**Screening crystals that contain selenium by maximum atomic spin moment**

The aim was to find which of 13 crystals that contain selenium had a maximum atomic spin moment of 0.389 μB, within 0.040 μB. The maximum atomic spin moment was calculated for one candidate at a time with PBE+D3(BJ) in GPAW. The volume per atom of each candidate was known from earlier calculations and is listed below.

```
candidate   structure  volume per atom (Å³)
VSnSe4          P-3m1                  22.3
VSnSe4           P3m1                  22.6
VPt2Se6          C2/m                  20.0
Nb3MoSe4S4       P3m1                  19.6
VPt2Te2Se4       C2/m                  21.6
Hf3V2Se8S2       P3m1                  21.6
HfTaVSe6           R3                  21.6
VSeS            P-3m1                  18.0
V2Pt2Se7S        P3m1                  19.7
HfV4Se5S5        P3m1                  18.6
Cr4Te3Se         P4mm                  20.2
ReMo3Se4S4      P-6m2                  18.5
NbVSe2S2         P3m1                  18.9
```

Earlier data on crystals that contain selenium linked a larger volume per atom with a larger maximum atomic spin moment in most cases. This relation, limited to crystals that contain selenium, directed the search.

1. For VSnSe4 (P-3m1), the first candidate, the result was 1.283 μB.
2. Above target, so the search moved to a smaller volume per atom: Nb3MoSe4S4 (19.6 Å³) gave 0.001 μB.
3. From the last two points, a straight line gave about 20.4 Å³ for the volume per atom at the target. Cr4Te3Se, with 20.2 Å³, was nearest among those left and gave 0.383 μB.

It matched 0.389 μB within the tolerance, which identified it as the crystal looked for. The search took three runs.